## Search over pressure for a specified density of InGeSbTe4 (I-4m2)

The question is at which pressure the density of InGeSbTe4 (I-4m2) reaches 6.458 g/cm³, within 0.050 g/cm³. Calculations with MACE-MPA-0 in MACE 0.3.16 are used to answer it. It should be recorded that runs were possible at 0, 2, 4, 6 and 8 GPa and at no other settings.

The initial run at 0 GPa returned 6.174 g/cm³. Since the value so far is too low and pressure raises the density, the search continued with 2 GPa. This run gave 6.470 g/cm³. The result agrees with the target of 6.458 g/cm³ within the tolerance, so no further runs are needed. The search took two runs. For a result of exactly 6.458 g/cm³, interpolation between the runs indicates about 1.92 GPa.